The target is a volume per atom of 7.257 Å³ for LiBO2 (I-42d), within 0.007 Å³, and the variable to adjust is the biaxial strain in the (001) plane. Each run was a calculation with PBEsol in Quantum ESPRESSO 7.5. In practice, runs were possible at the following settings and no others: -0.75, 0, +0.75 and +1.5 %.

Starting at 0 % gives a value of 7.165 Å³. It is known that stretching a crystal usually gives it more volume. As the result up to this point was too low, this pointed towards +0.75 %, which gave 7.211 Å³.

A linear estimate from the last two runs puts the target at roughly +1.50 %, so the next run was at +1.5 %, the closest setting available. It gives 7.259 Å³. With 7.259 Å³ at +1.5 %, the target is met, and three runs were needed altogether.